## Selection of a crystal with a target transverse speed of sound from crystals that contain cadmium

Among 13 crystals that contain cadmium, the one with a transverse speed of sound of 2.357 km/s, within 0.040 km/s, is sought. The transverse speed of sound is calculated with MACE-MPA-0 in MACE for one candidate at a time. Known values of the mean atomic mass for the candidates are collected in the table below.

```json
[
  {"candidate": "ZnBeCdS3", "structure": "P3m1", "mean atomic mass (u)": 47},
  {"candidate": "MgZnCd2S4", "structure": "Amm2", "mean atomic mass (u)": 55},
  {"candidate": "MgMn2CdO4", "structure": "Pm", "mean atomic mass (u)": 39},
  {"candidate": "Zn2CdTeS2", "structure": "Imm2", "mean atomic mass (u)": 72},
  {"candidate": "HfCdO3", "structure": "R32", "mean atomic mass (u)": 68},
  {"candidate": "BeCd4Se5", "structure": "I-4", "mean atomic mass (u)": 85},
  {"candidate": "MgZn4CdO6", "structure": "P3m1", "mean atomic mass (u)": 41},
  {"candidate": "Nb2Cd3Sb4", "structure": "P-43m", "mean atomic mass (u)": 112},
  {"candidate": "AlCdCuHgSe4", "structure": "I-4", "mean atomic mass (u)": 90},
  {"candidate": "CdO", "structure": "rock salt", "mean atomic mass (u)": 64},
  {"candidate": "TiCdNiCu", "structure": "P4mm", "mean atomic mass (u)": 71},
  {"candidate": "MgZn2Cd2O5", "structure": "C2/m", "mean atomic mass (u)": 46},
  {"candidate": "Cd2AgAuSb2", "structure": "R3m", "mean atomic mass (u)": 129}
]
```

For crystals that contain cadmium, it is known from earlier results that a higher mean atomic mass is mostly accompanied by a lower transverse speed of sound. This trend is used to select the next candidate.

1. As the first candidate, Zn2CdTeS2 is calculated, and its transverse speed of sound comes out as 1.943 km/s.
2. This result is below the target, so a crystal with a lower mean atomic mass is taken next: MgZn2Cd2O5, whose mean atomic mass is 46 u. It gives 2.851 km/s.
3. Drawing a straight line through the last two points, the target should sit near a mean atomic mass of 60 u. CdO is nearest among those left, with 64 u, and comes out at 2.318 km/s.

This is within the tolerance around the target of 2.357 km/s, so this crystal is the one sought. The search is ended after three runs.